Here the aim is to find, among 9 crystals that contain copper, one with a minimum direct gap of 1.6 eV, within 0.1 eV. The calculations use r2SCAN-L in VASP and cover one candidate at a time. The candidates and their known values of mean atomic mass are shown below.

| candidate | structure | mean atomic mass (u) |
|---|---|---|
| Cu3P | ReO3 type | 55.4 |
| CuPN2 | I-42d | 30.6 |
| CuScO2 | R-3m | 35.1 |
| Cu3N | ReO3 type | 51.2 |
| Mg2InCuS4 | I-42m | 44.4 |
| Cu3As | ReO3 type | 66.4 |
| Mg2AlCuS4 | I-42m | 33.4 |
| Mg2ScCuS4 | I-42m | 35.7 |
| Cu2SiS3 | Cmc2_1 | 41.9 |

For crystals that contain copper, a higher mean atomic mass mostly goes with a smaller minimum direct gap. The search uses this as a guide. The first calculation is for Cu3N. Its minimum direct gap is 0.9 eV. This is too low. So the next candidate should have a lower mean atomic mass. It is Cu2SiS3, with a mean atomic mass of 41.9 u. It gives 1.6 eV. This crystal fits. Two runs were made in all.